The question is at which share of Pb replaced by Sn the mean nearest-neighbour distance of LaPb3 (Cu3Au type) reaches 3.4091 Å, within 0.0070 Å. We answer it with MACE-MPA-0 calculations in MACE 0.3.16. The available runs are at 0, 33.3, 66.7 and 100 % only.

At 100 % the result is 3.3943 Å. The first run used a setting at the end of the range. Its result was too low. Only settings on one side remain. The next run uses 66.7 %. It gives 3.4313 Å. 66.7 % and 100 % are neighbouring settings, and the target of 3.4091 Å lies between their results. Neither result is within the tolerance, though. The closer one is 100 %, at 3.3943 Å. A straight line between the two results reaches 3.4091 Å at about 87 %.